ScFeBi2O6 (R3): vary biaxial strain in the (0001) plane until the volume per atom is 12.925 Å³ (tolerance 0.020 Å³). Calculated with PBEsol using the unnamed code. Runs are available only at -1, 0, +1 and +2 %.

At +2 %: 13.243 Å³.

+1 % was chosen next because stretching a crystal usually gives it more volume and the value so far is too high. It gives 13.077 Å³.

Estimate by straight line: +0.1 %. Next run at 0 %: 12.923 Å³.

This is within the tolerance around the target of 12.925 Å³, so the search ends here after three runs.